## Search over strain along [001] under uniaxial stress for a chosen transverse strain in SnO (Pmn2_1)

This section records a search for the strain along [001] under uniaxial stress that brings the transverse strain of SnO (Pmn2_1) to 0.269 %, with a tolerance of 0.040 %. All runs use PBE+D3(BJ) in VASP 6.6.1. Calculations are available only at the following settings: -2, -1, +1 and +2 %.

The first run, at −2 %, gives 0.410 %.

It is known that a crystal that is stretched in one direction usually shrinks across it. With the current value too high, the next run therefore uses −1 % and returns 0.258 %.

The result agrees with the target of 0.269 % within the tolerance, so the search stops here.